The question is at which thickness of a film with (001) faces the density of states near the Fermi level of MoSi2 (I4/mmm) reaches 0.52 states/eV per atom, within 0.04 states/eV per atom. I answered it with PBEsol calculations in GPAW 26.7.0. Settings other than 3.9, 7.8, 11.7 and 15.6 Å cannot be run.

The first run, at 11.7 Å, gives 0.36 states/eV per atom.

Too low. One point does not tell which way to move, so the next run is at 7.8 Å and gives 0.52 states/eV per atom.

This meets the target of 0.52 states/eV per atom within the tolerance, and the search stops after two runs.